Searching crystals that contain cadmium for a target longitudinal speed of sound

The aim was to find, among 11 crystals that contain cadmium, a crystal with a longitudinal speed of sound of 3.6 km/s within 0.1 km/s. Calculations used MACE-MPA-0+D3(BJ) in MACE, one candidate after another.

Earlier calculations give the volume per atom of every candidate. These values are listed below.

| candidate | structure | volume per atom (Å³) |
|---|---|---|
| SrCd2O3 | Immm | 15.00 |
| MgBeCd2Te4 | Cm | 30.98 |
| Cd2SiGeN4 | I-4 | 12.49 |
| Mg2Cd4SeS5 | P3m1 | 24.85 |
| CdCu2GeTe4 | I-4 | 28.47 |
| CsCdAs3O6 | R3 | 20.34 |
| Zn2Cd2GeSnO8 | Pmm2 | 12.55 |
| MgZn2CdO4 | R3m | 13.10 |
| MgZnCdS3 | P3m1 | 22.32 |
| ZnCdSiO4 | I2_12_12_1 | 12.77 |
| InCdSbS | R3m | 30.01 |

For crystals that contain cadmium, earlier results show that the longitudinal speed of sound is mostly lower where the volume per atom is larger. The search made use of this.

MgZn2CdO4 was calculated first. It gives 5.5 km/s. The value is too high. The next candidate, Mg2Cd4SeS5, has a larger volume per atom of 24.85 Å³ and gives 4.2 km/s. A straight line through the last two results points to a volume per atom near 30.27 Å³. The nearest candidate left is InCdSbS (30.01 Å³), and it gives 3.5 km/s. The result is within the tolerance, so the search ends with this crystal after three runs.